## Finding the biaxial strain in the (0001) plane that gives Ga2TeSe (P3m1) a chosen volume per atom

In this example we want to find the biaxial strain in the (0001) plane at which the volume per atom of Ga2TeSe (P3m1) comes to 26.3 Å³, within 0.1 Å³. We answer this with calculations using PBE+D3(BJ) in GPAW 26.7.0. Only -2.4, -1.2, 0, +1.2 and +2.4 % are available as settings for the runs, and any answer must be chosen from among them.

We begin with a first run at 0 %, which gives 27.2 Å³. With a value that is too high, we can use what physics tells us to pick the next setting. In this case stretching a crystal usually gives it more volume, which points toward -1.2 %, and that setting gives 26.7 Å³.

Using a straight line through the last two points, we estimate that the target lies at about -2.2 %. The run at -2.4 %, the nearest available setting, yields 26.3 Å³. This is close enough to 26.3 Å³ to count as a match, so no further runs are needed. In total we made three runs.